Matching a required mean nearest-neighbour distance of ZnHgSe2 (P3m1) through the biaxial strain in the (10-10) plane

I wanted to know at which biaxial strain in the (10-10) plane the mean nearest-neighbour distance of ZnHgSe2 (P3m1) would come to 2.5357 Å, within 0.0009 Å. This was worked out with TPSS calculations in VASP. For this question, the available settings were -1.6, -0.8, 0, +0.8 and +1.6 %, and each run used one of these values.

At 0 %, the first calculation gave 2.5335 Å. At this point the value was too low. From physics, stretching a crystal usually moves its atoms apart. Following this, +1.6 % was run next and gave 2.5443 Å.

The target lay between the results at 0 % and +1.6 %, so the next run was at +0.8 %, between the two. It gave 2.5381 Å. The results for 0 % and +0.8 %, two neighbouring settings, bracketed 2.5357 Å, but neither was close enough. The search therefore ended without a match. 0 % was the closest, giving 2.5335 Å, and a straight line between the two points crossed the target near +0.38 %.